Among 9 crystals that contain tantalum, one with a maximum zone-centre phonon frequency without LO shift of 670.3 cm⁻¹ ± 20.0 cm⁻¹ is to be found. PET-OMat-S calculations in UPET are made for one candidate at a time.

For each candidate, the mean atomic mass is known beforehand. These values are listed here.

```
candidate           mean atomic mass (u)
ZrTa3Si3Ge (Pm)                     98.9
TaCrMo4N6 (P3m1)                    58.4
Ti3TaNb4Ru8 (P4mm)                  94.0
HfTaCN (P3m1)                       96.4
TaMo3CN (Cm)                        82.5
Zr3Ta3In4 (Amm2)                   127.6
TiTaNb2O8 (Pmmm)                    45.2
TaV2SiC2 (P3m1)                     55.8
Hf5TaC4 (P3m1)                     112.1
```

Earlier results for crystals that contain tantalum show that those with a higher mean atomic mass mostly have a lower maximum zone-centre phonon frequency without LO shift. This was used to guide the choice of candidates. The search is started with TaCrMo4N6. Its maximum zone-centre phonon frequency without LO shift is found to be 543.9 cm⁻¹. Since the value is too low, a lower mean atomic mass is looked for. TiTaNb2O8 (45.2 u) is chosen and gives 724.4 cm⁻¹. Following a straight line through the last two results, a mean atomic mass of about 49.2 u should fit. TaV2SiC2, with 55.8 u, is the nearest remaining and gives 667.4 cm⁻¹. The target of 670.3 cm⁻¹ is met within the tolerance, so this crystal is the one that was looked for.